## Biaxial strain in the (001) plane as a control on the volume per atom of Ga2CdO4 (spinel)

We ask at which biaxial strain in the (001) plane the volume per atom of Ga2CdO4 (spinel) reaches 11.36 Å³, within 0.01 Å³, and answer this with PBEsol calculations in the unnamed plane-wave code. Calculations are available only at the following settings: -1, -0.5, 0, +0.5 and +1 %.

A first calculation at 0 % gives a value of 11.43 Å³. The current value is too high, and the physics offers a clear guide here: stretching a crystal usually gives it more volume. Following this, the search turns to -1 %, where the value is 11.36 Å³. This meets the target of 11.36 Å³ within the tolerance, which concludes the search after two runs.